# Strain normal to the plane of Ti2SiC (R-3m) as a function of biaxial strain in the (0001) plane

Search for the biaxial strain in the (0001) plane that brings the strain normal to the plane of Ti2SiC (R-3m) to -1.15 %, within 0.10 %. The values are calculated with SevenNet-l3i5 in SevenNet 0.13.0. The set of possible settings is fixed. It consists of -1.6, -0.8, +0.8 and +1.6 %.

At -0.8 %, the first run gives 0.55 %.

Because a crystal that is stretched in a plane usually gets thinner across it and the current value is too high, the next setting to try is +0.8 %. This yields -0.57 %.

By a linear estimate the target lies near +1.63 %. The nearest setting available is +1.6 %. Result: -1.17 %.

The tolerance is met. The search stops here.